# Biaxial strain in the (001) plane as a control parameter for the strain normal to the plane of GaAs (zinc blende)

Calculations with GFN1-xTB in tblite are used to find the biaxial strain in the (001) plane at which the strain normal to the plane of GaAs (zinc blende) is 1.91 %, within 0.20 %. Within the present scheme, calculations are possible exclusively at -2, -1, +1 and +2 %.

A first calculation at +2 % gives -2.09 %. The current value is too low. It is known that a crystal that is stretched in a plane usually gets thinner across it. The search therefore moves to -1 %, which yields 1.01 %. The straight line through the two most recent results meets the target at roughly -1.9 %. At -2 %, the nearest setting that can be used, the calculation gives 1.91 %. With this result inside the tolerance, the search ends.